Using PET-OMAD-S in UPET 0.3.1, I look for the biaxial strain in the (110) plane at which Sr2HfTiO6 (P4/mmm) reaches a volume per atom of 13.32 Å³, within 0.05 Å³. The settings I can compute are limited to 0, +1.5, +3 and +4.5 %.

The first run, at 0 %, gives 12.75 Å³. My current result is too low, and stretching a crystal usually gives it more volume. I therefore chose +3 % and obtained 13.35 Å³. The value is close enough to 13.32 Å³, so I end the search after two runs.